We search 10 crystals that contain strontium for a Young's modulus of 123 GPa, within 6 GPa. Each candidate is calculated in turn with PET-OMat-S in UPET.

Earlier calculations provide the volume per atom for all candidates. They are listed here.

| candidate | volume per atom (Å³) |
|---|---|
| BaSrMn2O6 (Fm-3m) | 12.3 |
| SrAl2Ga2 (C2/m) | 22.1 |
| SrNi2O3 (Cmmm) | 13.4 |
| SrGaSi (Pmna) | 24.1 |
| SrTiCuH6 (F-43m) | 11.7 |
| Sr2SnSbP2 (P4mm) | 29.3 |
| Ba3SrSi8 (R32) | 25.3 |
| Sr2Mn2SiGe (Pmm2) | 25.4 |
| Sr2TiCrO6 (P4/mmm) | 12.0 |
| SrTiMnSe4 (Imma) | 26.4 |

For crystals that contain strontium, a larger volume per atom mostly goes with a lower Young's modulus. The choice of candidate follows this. Sr2SnSbP2 is calculated first. The Young's modulus is 56 GPa. Too low. Next is SrAl2Ga2, whose volume per atom is smaller at 22.1 Å³. The result is 64 GPa. This is too low. A crystal with a smaller volume per atom is next: BaSrMn2O6, with 12.3 Å³. It gives 193 GPa. The value is above the target, so we pick a larger volume per atom. SrNi2O3 has 13.4 Å³ and gives 126 GPa. This crystal is the one that was looked for.